Which of 10 elemental crystals has a Fermi velocity of 13.25 ×10⁵ m/s, within 0.40 ×10⁵ m/s? We calculate the Fermi velocity one candidate at a time with RPBE in VASP. The volume per atom of each candidate is known from earlier calculations, as listed below.

```
candidate      volume per atom (Å³)
Mo (bcc)                     15.971
Ag (fcc)                     18.687
Pt (fcc)                     15.883
Cu (hcp)                     12.474
Cu (fcc)                     12.415
Ag (hcp)                     18.708
Au (fcc)                     18.453
Fe (bcc)                     11.703
Si (I4_1/amd)                15.513
Sb (Pm-3m)                   30.802
```

Earlier results for elemental crystals show that a larger volume per atom mostly goes with a higher Fermi velocity, which guides the choice.

We start with Ag (fcc), whose Fermi velocity comes out as 13.75 ×10⁵ m/s. This is too high, so a crystal with a smaller volume per atom follows: Au (18.453 Å³), giving 13.27 ×10⁵ m/s. This crystal meets the target of 13.25 ×10⁵ m/s, ending the search after two runs.